From 12 crystals that contain europium, a crystal with a net spin moment per atom of 1.742 μB, within 0.090 μB, was sought. Each candidate was calculated individually with PBE in VASP. For each candidate, the mean nearest-neighbour distance was already available from earlier calculations and is listed here.

```
candidate          structure  mean nearest-neighbour distance (Å)
EuCuP               P6_3/mmc                                2.597
Eu2HgBi              Heusler                                3.436
EuSi2               I4_1/amd                                2.578
CaEuHfTiO6             F-43m                                2.144
Eu2TeS                P4/mmm                                3.109
Eu3FeO                 Pm-3m                                2.674
EuAl2Si2               P-3m1                                2.627
EuTiO3      cubic perovskite                                2.127
Eu2ZnSe3              I4/mmm                                2.951
EuSiN2                  P3m1                                1.893
Eu2CuO4               I4/mmm                                2.163
Eu3Te2S                P-3m1                                3.106
```

Earlier results for crystals that contain europium had shown a tendency for those with a larger mean nearest-neighbour distance to have a larger net spin moment per atom as well, and the search made use of this. Starting with Eu2TeS, we obtained 3.492 μB. The result was too high, so a crystal with a smaller mean nearest-neighbour distance was chosen next: EuSi2, with a mean nearest-neighbour distance of 2.578 Å. It gave 2.284 μB. Fitting a straight line to the last two points gave a mean nearest-neighbour distance of roughly 2.340 Å for the target. The candidate nearest to this, Eu2CuO4 (2.163 Å), gave 1.700 μB. This matched the target of 1.742 μB within the tolerance, so this crystal was the one being looked for.